Finding the biaxial strain in the (001) plane that gives Fe3RhN (Pm-3m) a target volume per atom

Which biaxial strain in the (001) plane brings the volume per atom of Fe3RhN (Pm-3m) to 11.329 Å³, give or take 0.010 Å³? The answer comes from MACE-MPA-0 calculations in MACE. At present, the runs are limited to -1, -0.5, 0, +0.5 and +1 %.

The first run, at -0.5 %, gives 11.401 Å³.

The value so far is too high. Since stretching a crystal usually gives it more volume, the next run uses -1 %, which gives 11.336 Å³.

This is within the tolerance, so the search ends here.